To find which of 14 crystals of four elements reaches a volume per atom of 18.4 Å³ within 0.5 Å³, we ran SG4 calculations in VASP 6.6.1, one candidate at a time.

The mean atomic mass was already known for every candidate and is listed below.

```
candidate     structure  mean atomic mass (u)
Cd2Ge2AsP3           C2                    67
TlCu2BSe4           I-4                    82
MgGa2SiAs4         Aem2                    61
MgGeSbAs     I2_12_12_1                    73
AlInAsP             R3m                    62
CuAgSi4As6           Cm                    61
ZrTaV2Ge2          P4mm                    87
InCdAsTe            R3m                   107
Ba2GaIn3O8           P3                    58
CdPbAsP             P-4                   106
AlGaSbAs           Pmm2                    73
ZrZnAg2Se4        I-42m                    86
MgGa2SiAs4          I-4                    61
In3CuSb2Te2       P-4m2                   113
```

Earlier results had shown that, for crystals of four elements, the mean atomic mass and volume per atom mostly rise together, a higher mean atomic mass going with a larger volume per atom. This informed the choice.

First calculated was CuAgSi4As6, with a volume per atom of 21.1 Å³. Too high. The next candidate, Ba2GaIn3O8, had a lower mean atomic mass of 58 u and came out at 18.2 Å³. This crystal met 18.4 Å³, which ended the search after two runs.